Sought: a crystal among 12 crystals of space group C2 with a maximum zone-centre phonon frequency without LO shift of 934 cm⁻¹, to within 30 cm⁻¹. Calculations use MACE-MPA-0 in MACE, one candidate after another. Each candidate comes with a known mean atomic mass:

| candidate | mean atomic mass (u) |
|---|---|
| TiSi2CO8 | 20.3 |
| Zr6HfGeO16 | 43.9 |
| SnC3O8 | 23.6 |
| Si2TeO3 | 38.6 |
| YTiTa2O8 | 52.2 |
| AuSbP2O7 | 44.8 |
| MgGe2SnO7 | 36.4 |
| AgAuSb3 | 134.0 |
| VZnAs | 63.7 |
| TaNbAg2O6 | 58.6 |
| CsCrP2Se7 | 72.7 |
| Na4IrRuO6 | 40.1 |

The choice rests on earlier results for crystals of space group C2, in which a higher mean atomic mass mostly comes with a lower maximum zone-centre phonon frequency without LO shift.

First up is CsCrP2Se7, with a result of 397 cm⁻¹. That is too low, so a crystal with a lower mean atomic mass comes next: SnC3O8, with 23.6 u. It gives 1132 cm⁻¹. The last two results, joined by a straight line, suggest a mean atomic mass of about 36.8 u. Among the remaining crystals, MgGe2SnO7 at 36.4 u is closest. It gives 911 cm⁻¹. MgGe2SnO7 gives 911 cm⁻¹, close enough to 934 cm⁻¹, after three runs in all.